# Adjustment of thickness of a film with (110) faces to reach a specified electron affinity for ZnS (zinc blende)

This search addresses the thickness of a film with (110) faces at which ZnS (zinc blende) attains an electron affinity of 3.571 eV (tolerance 0.007 eV), using VASP at the PBE+D3(BJ) level. No settings other than 5.7, 7.6, 9.5 and 11.4 Å were available for the calculations.

The search is started at 9.5 Å, where 3.598 eV is obtained.

A value above the target is obtained, so a second point is required to establish the trend. At 7.6 Å, 3.567 eV results.

This result is within the tolerance, so the search was concluded.